For SrTiO3 (cubic perovskite), the biaxial strain in the plane normal to [111] is varied until the shortest interatomic distance is within 0.001 Å of 1.977 Å. The runs use PBE in the unnamed plane-wave code. Results can be obtained for 0, +1, +1.5 and +2 %, and for no setting in between or beyond.

At 0 %, the first calculation gives 1.968 Å. So far the result is too low. It is known that stretching a crystal usually moves its atoms apart. This points to +1 % as the next setting, and it gives 1.977 Å. The result lies close enough to the target of 1.977 Å, so no further run is needed.